At which strain along [11-20] under uniaxial stress does the uniaxial stress of AlIn2N3 (P-3m1) reach -7.62 GPa, within 0.70 GPa? We answer this with PBEsol calculations in VASP. Keep in mind that runs are possible only at -2.4, -1.2, +1.2 and +2.4 %.

The first run, at +2.4 %, gives 6.06 GPa. The current value is too high, and since more stretching needs more tensile stress, we choose -1.2 % for the next run. It yields -3.46 GPa. A straight line through the last two runs reaches the target at about -2.8 %. The nearest setting available is -2.4 %, and it gives -7.22 GPa. This is close enough to -7.62 GPa, so the search is complete after three runs.